For 12 films with (10-10) faces, PBE calculations in GPAW 26.7.0 determine the surface energy one crystal at a time until one matches 2.9 J/m² within 0.1 J/m². The following table lists the mean nearest-neighbour distance for each candidate, taken from earlier calculations.

\begin{tabular}{lrrr}
\hline
candidate & crystal structure & film & mean nearest-neighbour distance (Å) \\
\hline
TaN(10-10) & NiAs type & 10.1 Å & 2.17 \\
Al6Cu2Ru(10-10) & P-3m1 & 7.1 Å & 2.46 \\
Al6CuPt2(10-10) & P-3m1 & 14.3 Å & 2.51 \\
MgTe(10-10) & wurtzite & 8.0 Å & 2.74 \\
AlGa(10-10) & R-3m & 10.1 Å & 2.77 \\
ScInS3(10-10) & P6\_3/mmc & 7.2 Å & 2.49 \\
CdTe(10-10) & wurtzite & 16.1 Å & 2.82 \\
SiC(10-10) & NiAs type & 12.5 Å & 2.01 \\
ZnS(10-10) & wurtzite & 6.7 Å & 2.27 \\
Zr2CN(10-10) & R-3m & 3.8 Å & 2.14 \\
GaAs(10-10) & wurtzite & 10.6 Å & 2.46 \\
TiTa2C3(10-10) & P-3m1 & 8.2 Å & 2.07 \\
\hline
\end{tabular}

For films with (10-10) faces, earlier results link a larger mean nearest-neighbour distance to a lower surface energy in most cases, and the choice of the next candidate follows this trend.

We start with CdTe(10-10), whose surface energy comes out as 0.2 J/m². Too low, so we choose TaN(10-10), whose mean nearest-neighbour distance is smaller at 2.17 Å. Its result is 1.7 J/m². Since the value is too low, we move to a smaller mean nearest-neighbour distance and calculate SiC(10-10) (2.01 Å), which yields 3.0 J/m². This is the crystal the search looks for, so the search stops.